# Searching films that contain hafnium for a given ionisation energy

Search among 10 films that contain hafnium for an ionisation energy of 7.7 eV, within 0.1 eV. Each ionisation energy is calculated separately, with r2SCAN in the unnamed plane-wave code.

Earlier calculations give the band gap of each candidate:

| candidate | crystal structure | film | band gap (eV) |
|---|---|---|---|
| HfO2(010) | Pnma | 9.9 Å | 4.3 |
| HfNF(110) | half-Heusler | 16.3 Å | 3.6 |
| Sr2HfSnO6(100) | I4/m | 8.7 Å | 3.1 |
| Hf2N2O(100) | C2/m | 17.8 Å | 2.4 |
| KLaHf2O6(100) | I-42m | 5.7 Å | 4.2 |
| ZrHfO4(100) | P2_1 | 5.1 Å | 4.0 |
| HfNbO4(010) | Pmmn | 7.2 Å | 0.2 |
| MgHfIn2O6(11-20) | P-3m1 | 7.0 Å | 2.3 |
| Hf2Ti2TeO7(100) | – | 12 Å, Te at the surface | 0.6 |
| ScHfTaO6(100) | P4_2nm | 4.8 Å | 4.5 |

For films that contain hafnium, a larger band gap mostly goes with a higher ionisation energy. We use this to pick the next candidate.

The first candidate is HfNbO4(010). Its ionisation energy comes out at 3.2 eV.

Since the result is too low, the next candidate has a larger band gap. This is HfO2(010), with 4.3 eV. Its result: 7.7 eV.

This crystal matches the target 7.7 eV. The search stops after two runs.